# On the biaxial strain in the (001) plane required for a given minimum direct gap of GaAlAs2 (P-4m2)

This problem asks for the biaxial strain in the (001) plane that brings the minimum direct gap of GaAlAs2 (P-4m2) to 1.810 eV, within 0.008 eV. Each run is an r2SCAN+D3(BJ) calculation in GPAW 26.7.0. Runs are possible at -4.5, -3, -1.5 and 0 %, and at no intermediate or other setting.

Starting at 0 %, the calculation gives 1.696 eV. The first run, at the extreme setting, gave a value that was too low, which leaves only one direction open. The run at −1.5 % comes next and yields 1.751 eV. A straight line through the last two runs reaches the target at about −3.1 %. The nearest available setting is −3 %, which gives 1.795 eV. The direction was correct but the step was insufficient. At −4.5 %, further along, the result is 1.833 eV. Since −4.5 % and −3 % are adjacent settings whose results enclose the target of 1.810 eV, and neither lies within the tolerance, no suitable setting exists. The best available is −3 %, giving 1.795 eV. A linear estimate between the two results puts the target at about −3.6 %.